Locating a crystal with a set formation energy among crystals that contain niobium

Of 9 crystals that contain niobium, which reaches a formation energy of -0.40 eV/atom, within 0.08 eV/atom? Calculations with PBEsol in VASP answer this, one candidate at a time. Known mean atomic mass of the candidates:

| candidate | structure | mean atomic mass (u) |
|---|---|---|
| TaNbW2 | C2/m | 160 |
| NbPb2BiO6 | Amm2 | 81 |
| NaLi3ScNbN4 | Pm | 24 |
| Ti4Nb2C3N3 | Pm | 38 |
| LaNbGe2O8 | I-4m2 | 42 |
| Li2TaNbO6 | C2/c | 38 |
| TiNbPd14 | Cmmm | 102 |
| NbCr2AlSe6 | R3 | 70 |
| TaNb3Sb2As2 | Pmm2 | 107 |

Within crystals that contain niobium, earlier results show mean atomic mass and formation energy mostly rising together, a higher mean atomic mass with a higher formation energy. This guides the search.

For Li2TaNbO6, the first candidate, the formation energy is -2.68 eV/atom. The result lies below the target, so TaNb3Sb2As2 is tried next, as its mean atomic mass is higher (107 u). It gives -0.40 eV/atom. That is close enough to the target, and this crystal is the one looked for.